## Tuning the lattice parameter a of ZrRu (CsCl type) by varying the pressure

At what pressure does the lattice parameter a of ZrRu (CsCl type) reach 3.197 Å, to within 0.005 Å? We answer this with calculations using MS2 in GPAW 26.7.0. Calculations are possible at 0, 5, 10 and 20 GPa, but not at any setting in between.

The first calculation is made at 0 GPa and gives 3.248 Å. Our value is too high. It is known that pressure usually shortens the lattice parameters, so the search continues with 5 GPa. This gives 3.221 Å. A straight line through the last two runs reaches the target at about 9.4 GPa. The nearest available setting is 10 GPa, which gives 3.197 Å. The target of 3.197 Å is met within the tolerance, and the search ends here.